The aim was to find which of 10 crystals of space group Pm has a formation energy of −0.475 eV/atom, within 0.030 eV/atom. Candidates were calculated one after another using r2SCAN+D3(BJ) in VASP. For all candidates, the mean atomic mass is known in advance, as listed below.

| candidate | mean atomic mass (u) |
|---|---|
| ZrWSe2S2 | 82.9 |
| NbW3Te6Se2 | 130.7 |
| InBi2SbTe6 | 142.0 |
| Re2W2TeSe7 | 118.4 |
| WMoSeS3 | 75.8 |
| NbW3Te5Se3 | 126.6 |
| NbPtTe2Se2 | 116.9 |
| InBiTeS2 | 103.1 |
| W2As2IBr | 120.7 |
| ZrSnSe2S2 | 72.0 |

Earlier results for crystals of space group Pm show that those with a higher mean atomic mass mostly have a higher formation energy. This trend guides the choice of candidates.

The first calculation, for NbW3Te5Se3, gave −0.357 eV/atom. To lower the result, the next candidate needed a lower mean atomic mass. Re2W2TeSe7, with 118.4 u, gave −0.317 eV/atom. Contrary to the rule of thumb, Re2W2TeSe7 moved the result away from the target. Factors other than the mean atomic mass must also play a part. With the result above the target, we turned to InBiTeS2, whose mean atomic mass of 103.1 u is lower. It yielded −0.482 eV/atom. It is therefore the crystal that was looked for. The search required three runs.